One at a time, candidates from 11 crystals that contain phosphorus are calculated with PET-OMat-S in UPET until one shows a Debye temperature of 320.4 K, within 5.0 K. From earlier calculations, the volumes per atom of the candidates are as follows.

| candidate | volume per atom (Å³) |
|---|---|
| Ga4In2As3P3 (Cm) | 24.05 |
| W2P3N (Cm) | 14.69 |
| Al2AsP (P3m1) | 22.16 |
| Al4SbAsP2 (Amm2) | 23.67 |
| Li5MoAsPN (Pmmm) | 12.99 |
| Al5InAs3P3 (Cm) | 23.04 |
| NiReP (P-62m) | 12.06 |
| AlGa5As5P (Pm) | 23.25 |
| TmNiP (half-Heusler) | 17.04 |
| K2NaAlP2 (Ibam) | 25.77 |
| AlIn3SbAsP2 (Pmm2) | 28.00 |

Earlier results for crystals that contain phosphorus show that those with a larger volume per atom mostly have a lower Debye temperature. This relation guides the choice among the candidates.

For AlGa5As5P, the first candidate, the calculated Debye temperature is 339.8 K.

This is too high, so a crystal with a larger volume per atom comes next: Ga4In2As3P3, with a volume per atom of 24.05 Å³. It gives 317.5 K.

With this result the search is complete after two runs, and this crystal is the one sought.